Here the search runs over 9 crystals that contain ruthenium. The aim is a Grüneisen parameter of 2.46, within 0.03, and each candidate is calculated separately with PBEsol in VASP 6.6.1.

The table below lists the bulk modulus of each candidate, as known from earlier calculations.

```
candidate     structure  bulk modulus (GPa)
TaNb3Ru4Sb4       P-43m                 188
IrRu            WC type                 372
Ir3Ru        Cu3Au type                 381
Ti4BeRu3          Im-3m                 207
Ca2RuH6           Fm-3m                  61
TiNiRuSi2         I-4m2                 191
RuP4             P2_1/c                 165
Nb4FeRu3Sb4       P-43m                 185
TiAlRu2          P4/mmm                 228
```

In earlier results for crystals that contain ruthenium, the crystals whose bulk modulus is higher mostly have a Grüneisen parameter that is larger. This trend guides the choice.

First we calculate TiNiRuSi2, which gives 1.80.

The value falls short, so we pick IrRu, whose bulk modulus is higher at 372 GPa. It yields 2.26.

The result lies below the target. We therefore turn to a crystal with a higher bulk modulus, namely Ir3Ru (381 GPa), and obtain 2.44.

Since the result is within the tolerance, the search has found its crystal.